Target: an elastic constant C33 of 200.9 GPa, within 8.0 GPa. Candidates: 13 crystals that contain gallium. Method: MACE-MPA-0 in MACE, one candidate per run.

Earlier calculations give the volume per atom of each candidate:

```
candidate,structure,volume per atom (Å³)
Zn3Ga2O6,R3m,11.600
Sc2Ga4FeGe2,I4/mmm,17.483
GaInP2,P4/mmm,19.122
GaCuO2,P4/mmm,10.473
Y2GaInO6,R3,13.197
GaFe6Ge2,P-62m,12.591
Ba3GaO5,I4/mcm,18.119
AlGa2SbP2,P3m1,23.665
Sr6GaN5,P6_3/mcm,21.266
ScGaO3,R32,10.991
GaAlN2,R-3m,9.101
Mn2AlGaPb2,P4mm,20.019
Ga2In3As2P3,R3m,25.555
```

For crystals that contain gallium, volume per atom and elastic constant C33 mostly move in opposite directions in earlier results. A larger volume per atom therefore suggests a lower elastic constant C33.

1. A first calculation, for GaCuO2, gives 292.0 GPa.
2. This is too high, so a crystal with a larger volume per atom is next: Y2GaInO6, with 13.197 Å³. It gives 201.3 GPa.

This is the crystal sought. In total, two runs were made.